Which of 12 crystals of four elements has a maximum zone-centre phonon frequency without LO shift of 166.2 cm⁻¹, within 20.0 cm⁻¹? Candidates are calculated one at a time with PET-OMAD-S in UPET 0.3.1. The following table gives the known mean atomic mass of every candidate.

```
candidate           mean atomic mass (u)
AlGaAg2S4 (I-4)                       55
SrScB4C4 (P4/m)                       22
ScGa4InN6 (Cm)                        44
Y6ScGaN8 (C2/m)                       48
ScPb2PS6 (Fm-3m)                      68
CsLaAsCl (R3m)                        96
AlGa3SbP3 (R3m)                       56
AlSnBrN2 (I-4m2)                      51
Li2NbVO6 (R3)                         25
Mg2AlCuSe4 (I-42m)                    57
Sc3GaIn2N6 (C2/m)                     43
Li2MoSnO6 (R3)                        32
```

For crystals of four elements, earlier results indicate that the maximum zone-centre phonon frequency without LO shift is mostly lower when the mean atomic mass is higher. This rule guided the next choice.

The search begins with Mg2AlCuSe4, which gives 340.5 cm⁻¹. The value exceeds the target. Next is ScPb2PS6, whose mean atomic mass is higher, at 68 u. The result is 408.6 cm⁻¹. This result for ScPb2PS6 does not follow the rule of thumb, as it is further from the target. Other factors besides mean atomic mass must matter. Because the result is too high, CsLaAsCl is calculated next, as its mean atomic mass of 96 u is higher. It gives 169.4 cm⁻¹. This crystal is therefore the one that was looked for.